Which of 11 crystals that contain tin has a minimum direct gap of 1.21 eV, within 0.10 eV? To answer this, we calculate the minimum direct gap with PBEsol in VASP 6.6.1, one candidate at a time.

For each candidate, the mean nearest-neighbour distance is known from earlier calculations:

| candidate | structure | mean nearest-neighbour distance (Å) |
|---|---|---|
| HfSnO4 | P2_1/c | 2.065 |
| PtSn3S8 | R-3m | 2.462 |
| Ti2SnO6 | C222 | 1.818 |
| SnF2 | rutile | 2.366 |
| Hf2Sn2SeS7 | Cm | 2.537 |
| Cs2Sn2I3Cl3 | P-4m2 | 3.109 |
| HfSn3O8 | P2 | 2.037 |
| GeSnO4 | R-3m | 1.770 |
| BaCaSnO4 | Cmc2_1 | 2.161 |
| Zr3Sn3N8 | R-3m | 2.111 |
| SnSeO4 | Cmmm | 2.046 |

Earlier results for crystals that contain tin show that those with a larger mean nearest-neighbour distance mostly have a smaller minimum direct gap, and this guides the choice of candidates.

1. For the first candidate, Hf2Sn2SeS7, the minimum direct gap is 0.20 eV.
2. As the value falls short of the target, a crystal with a smaller mean nearest-neighbour distance is chosen next. This is BaCaSnO4, at 2.161 Å, and the result is 2.81 eV.
3. A straight line through the last two results puts the target at a mean nearest-neighbour distance of about 2.391 Å. Of the remaining candidates, SnF2 comes nearest, with 2.366 Å, and gives 2.62 eV.
4. Too high. PtSn3S8, with a larger mean nearest-neighbour distance of 2.462 Å, comes next. It yields 0.97 eV.

After four runs, it is worth taking stock. The rule behind the search, together with the values computed so far, places the wanted mean nearest-neighbour distance between 2.366 Å and 2.462 Å. None of the candidates left to try has a value in that interval, so the search stops at this point. Of the crystals computed, PtSn3S8 came closest, at 0.97 eV.